Search over biaxial strain in the (110) plane for a target strain normal to the plane in Ba2SrCaTi4O12 (I4/mmm)

At which biaxial strain in the (110) plane does the strain normal to the plane of Ba2SrCaTi4O12 (I4/mmm) come to -1.9 %, to within 0.2 %? Calculations with rigid-ion Morse in LAMMPS 22 Jul 2025 are used to answer this. Calculations are available only at the following settings: -2, -1, +1 and +2 %.

A first calculation at +1 % returns -1.0 %. So far the result is too high. It is known that a crystal that is stretched in a plane usually gets thinner across it. The search therefore moves to +2 %, which yields -2.0 %. The result is within the tolerance, so no further run is needed. In total, two runs were made.